At what share of Ge replaced by Ga does the lattice parameter c of NiPdGe2 (P2_1/m) come to 6.101 Å, within 0.002 Å? This is settled by calculations with SevenNet using SevenNet-0. Only the settings 0, 6.25, 12.5 and 25 % are accessible to the calculations, which restricts the comparison to these points.

A calculation at 12.5 % provides the starting value of 6.089 Å.

Being too low, the value calls for a second run to find the direction, and at 25 % this yields 6.051 Å.

The last two results, joined by a straight line, point to a setting of about 8.6 %. The nearest one, 6.25 %, gives 6.090 Å.

On a linear estimate the target lies at about 1.0 %, and at 0 %, the nearest setting available, one obtains 6.101 Å.

The result is therefore close enough to the target, and the search concluded after four runs.